### Searching films with (10-10) faces for a target electron affinity

Among 9 films with (10-10) faces, we look for one with an electron affinity of 1.5 eV ± 0.1 eV. Candidates are calculated one by one with HSE06@PBE in GPAW. The calculations start from structures that had already been relaxed with r2SCAN. The table lists the band gap of each candidate, taken from earlier calculations.

```
candidate         crystal structure    film  band gap (eV)
GaP(10-10)                 wurtzite  16.6 Å           2.07
MgCd5SeS5(10-10)               P31m  12.4 Å           2.69
BP(10-10)                  wurtzite  11.0 Å           1.33
Mg3Se2S(10-10)                P-3m1   6.6 Å           1.73
Ga6SbAs5(10-10)                P31m   6.1 Å           1.29
Cs3BrCl2(10-10)               P-3m1   8.6 Å           4.61
Mg2SnS3(10-10)                P-3m1   9.8 Å           1.60
AlN(10-10)                 wurtzite  16.3 Å           4.05
YAuO2(10-10)               P6_3/mmc  12.2 Å           3.42
```

Among films with (10-10) faces, a larger band gap has mostly gone with a smaller electron affinity in earlier results, and the search uses this.

The first calculation, for MgCd5SeS5(10-10), gives an electron affinity of 4.1 eV.

This is too high, so the next candidate has a larger band gap: AlN(10-10), at 4.05 eV. It gives 2.5 eV.

The value is too high. Moving to a larger band gap, we take Cs3BrCl2(10-10), whose band gap is 4.61 eV, and obtain 1.5 eV.

The result meets the target, so this crystal ends the search.